Exercise: finding a target density among crystals that contain silicon

Among 10 crystals that contain silicon, which one has a density of 3.509 g/cm³, to within 0.200 g/cm³? Each candidate is calculated in turn with WC, using SIESTA 5.4.2.

Each candidate is listed below together with its mean atomic mass, which is known in advance.

```json
[
  {"candidate": "Sr2SiO4", "structure": "I4/mmm", "mean atomic mass (u)": 38.19},
  {"candidate": "Pt4Si3Ge", "structure": "Pm", "mean atomic mass (u)": 117.15},
  {"candidate": "Ni4Si3Ge", "structure": "Pmm2", "mean atomic mass (u)": 48.96},
  {"candidate": "Co3Ni2Si10", "structure": "I4/mmm", "mean atomic mass (u)": 38.34},
  {"candidate": "HfZn2SiO6", "structure": "R3", "mean atomic mass (u)": 43.33},
  {"candidate": "Ba2TiSiO6", "structure": "Fm-3m", "mean atomic mass (u)": 44.66},
  {"candidate": "Si11Ge", "structure": "P3m1", "mean atomic mass (u)": 31.80},
  {"candidate": "Si3N4", "structure": "I-43d", "mean atomic mass (u)": 20.04},
  {"candidate": "La2NiSiTe6", "structure": "P4/mmm", "mean atomic mass (u)": 113.02},
  {"candidate": "ZrNbPd2Si4", "structure": "Pm", "mean atomic mass (u)": 63.66}
]
```

Among crystals that contain silicon, a higher mean atomic mass has mostly gone with a higher density in earlier results. This helps us decide which candidate to try. First, Sr2SiO4 is calculated, giving a density of 5.282 g/cm³. The value lies above the target, and the next choice is therefore Si3N4, with a lower mean atomic mass of 20.04 u. Its result is 3.429 g/cm³. As this falls within the tolerance, the search ends with this crystal, after two runs in total.